Search for the biaxial strain in the (11-20) plane that brings the strain normal to the plane of Ta3SnS6 (P6_3/mcm) to −0.372 %, within 0.080 %, using PBEsol calculations in VASP. Calculations are limited to the settings -2, -1, +1 and +2 %.

Run 1, at +2 %, gives −0.777 %. +1 % next, because the value is too low and a crystal that is stretched in a plane usually gets thinner across it. Result: −0.397 %. That meets the target of −0.372 % within tolerance. No further runs needed.